For W5Mo3N8 (C2/m), the strain along [001] under uniaxial stress is sought at which the mean nearest-neighbour distance equals 2.199 Å within 0.001 Å. The search uses PBE as implemented in VASP 6.6.1. Runs may be carried out at -2.4, -1.2, 0, +1.2 and +2.4 %, and at no other settings.

The first run, at 0 %, gives 2.183 Å.

It is known that stretching a crystal usually moves its atoms apart. With the present value too low, the search therefore moves to +1.2 %, which returns 2.191 Å.

Fitting a straight line to the last two results puts the target at roughly +2.4 %. The closest setting that can be used is +2.4 %, and it gives 2.199 Å.

The target is reached to within tolerance, and the search ends.

For reference, the runs are summarised below in the sequence in which they were made.

| strain (%) | mean nearest-neighbour distance (Å) |
|---|---|
| 0 | 2.183 |
| 1.2 | 2.191 |
| 2.4 | 2.199 |